## Exercise: choosing among crystals of space group I-4m2 by formation energy

Problem: 12 crystals of space group I-4m2 are candidates for a formation energy of -0.518 eV/atom, within 0.100 eV/atom. We calculate them one by one with SevenNet-0 in SevenNet 0.13.0. Below, mean nearest-neighbour distance for each candidate, taken from earlier calculations.

```
candidate  mean nearest-neighbour distance (Å)
LaMnCoSi2                               2.5013
TiSnO4                                  2.0018
GaGe                                    2.6571
GeBiSbSe4                               2.8578
TaSi4Ge5                                2.4240
LaGdP2O8                                1.7046
YTaO4                                   2.0302
Ga5SbP4                                 2.4085
GeBiSbTe4                               3.0406
GeBiSbS4                                2.7265
AlGa2PN2                                2.0421
Mg4SbI2N                                2.5362
```

Earlier results for crystals of space group I-4m2 show that a larger mean nearest-neighbour distance mostly goes with a higher formation energy. This guides the choice.

The search begins with GeBiSbS4, giving -0.173 eV/atom. The result is above the target, so we move to a smaller mean nearest-neighbour distance and take GaGe, at 2.6571 Å. Result: 0.109 eV/atom. The value for GaGe is further off than before, against the rule of thumb. Mean nearest-neighbour distance is not all that matters, and the search continues. To bring the value down, we choose a smaller mean nearest-neighbour distance. TaSi4Ge5 has 2.4240 Å and gives 0.204 eV/atom. TaSi4Ge5 goes the wrong way, contrary to the rule of thumb. So mean nearest-neighbour distance is not the whole story. We go on. Since the value is too high, YTaO4 follows, its mean nearest-neighbour distance being smaller at 2.0302 Å. It yields -3.230 eV/atom. A straight line through the last two results puts the target at a mean nearest-neighbour distance of about 2.3412 Å. Of the crystals left, Ga5SbP4 comes nearest (2.4085 Å), and it gives -0.342 eV/atom. Too high, so the next pick has a smaller mean nearest-neighbour distance: AlGa2PN2, 2.0421 Å, giving -0.507 eV/atom. Its value matches -0.518 eV/atom within the tolerance, so this is the crystal looked for.